Among 13 crystals of space group P4/mmm, we want one whose mean nearest-neighbour distance is 2.87 Å, within 0.03 Å. The mean nearest-neighbour distance comes from PBEsol calculations in CP2K, one crystal at a time.

The table below lists the known mean atomic mass of each candidate.

```
candidate   mean atomic mass (u)
La2In8Ir                  126.24
AlInSe2                    74.94
HfTa2NbMo4                127.14
Ti2CoCu                    54.55
Ba2HfTiO6                  59.70
LaAl2BiO6                  49.78
YScAs2                     70.93
NbAl                       59.94
Cs2CuAsBr6                 88.37
AuPdSn4                   129.71
SrMgO2                     35.98
RbMg2TlF6                  45.24
WMoN2                      76.95
```

Which candidate comes next? For crystals of space group P4/mmm, earlier results help. A higher mean atomic mass there mostly means a larger mean nearest-neighbour distance. Candidate 1 is SrMgO2. We get a mean nearest-neighbour distance of 2.40 Å. This falls short. We try WMoN2, with a higher mean atomic mass of 76.95 u. It gives 2.15 Å. With WMoN2, we are further from the target than before. The rule of thumb is not exact, and the mean atomic mass is not the whole story. We continue. Being too low, the last result points to a higher mean atomic mass. AuPdSn4, with 129.71 u, is calculated next and gives 2.86 Å. This value is close enough to 2.87 Å. We have found our crystal.